# Screening crystals that contain barium to match a target formation energy

Which of 12 crystals that contain barium had a formation energy of −3.5425 eV/atom, within 0.1000 eV/atom? To find out, we calculated the formation energy of one candidate at a time, using r2SCAN in the unnamed code.

The volume per atom of each candidate was already known from earlier calculations. We listed these values in the table below.

```
candidate      structure  volume per atom (Å³)
BaSrO4              Pmmn                 15.25
BaZrAg2Te4          Cmm2                 35.23
BaSrO2            P4/mmm                 19.38
Ba2ScNbO6         P4/mmm                 14.04
Ba2SrCaCu4Bi4       C2/m                 28.46
BaAg2O2         I4_1/amd                 18.54
BaCaZr2O6         P4/mmm                 14.37
BaSrGe2O6         P4/mmm                 11.50
BaSrZrSnO6          Pmmm                 14.14
Ba2SrCaO8           Immm                 14.97
BaGa3Pt             I4mm                 21.84
Ba3HfTi2O9          P4mm                 13.40
```

Among crystals that contain barium, a larger volume per atom had mostly gone together with a higher formation energy in earlier results. This pattern helped us decide which candidate to try.

1. We started with Ba2ScNbO6. Its formation energy was −3.3696 eV/atom.
2. Too high. We moved to a crystal with a smaller volume per atom and chose Ba3HfTi2O9, at 13.40 Å³. Its result was −3.4753 eV/atom.

Its result fell within the tolerance of the target, and we ended the search after two runs.